Which of 11 crystals of space group P-6m2 has a density of 12.0 g/cm³ within 0.1 g/cm³? The density is calculated with AM05 in SIESTA, one candidate at a time.

The known mean atomic mass of the candidates is as follows:

```
candidate  mean atomic mass (u)
YHSe                       56.3
BaSrO2                     64.2
Pd3Si2                     75.1
La2ScAlO6                  44.6
InCu2Sb                    90.9
Na6SeC                     28.6
ScAlIn2O6                  39.8
Cu2TeSe                    83.4
GaAg2Au                   120.6
Y2ScAlO6                   34.6
VMoN2                      43.7
```

Previous results for crystals of space group P-6m2 link a higher mean atomic mass mostly to a higher density, and the choice is based on this. For the first candidate, VMoN2, the density is 7.9 g/cm³. Too low. The next candidate has a higher mean atomic mass: InCu2Sb, at 90.9 u, gives 8.1 g/cm³. The value falls short of the target, so GaAg2Au, with a higher mean atomic mass of 120.6 u, comes next and gives 12.0 g/cm³. The search therefore ends here, with this crystal as the one sought.